# Which shear strain between [110] and [001] gives BN (zinc blende) the wanted minimum direct gap

The target is a minimum direct gap of 8.58 eV for BN (zinc blende), with a tolerance of 0.02 eV. The setting varied is shear strain between [110] and [001]. Each run is a PBEsol calculation in FLEUR. All calculations start from structures that had been relaxed with HSE06. No setting other than 0, +0.75, +1.5 and +2.25 % is open for a run.

The first calculation is done at 0 %. It gives 8.84 eV. The first run sat at the edge of the available settings. It came out too high. Settings on only one side are left to try. The run with +0.75 % gives 8.71 eV. A linear estimate from the last two runs puts the target near +1.50 %. The run is made at +1.5 %, the closest available setting. The result is 8.57 eV. That meets the target. The answer is +1.5 %, with 8.57 eV.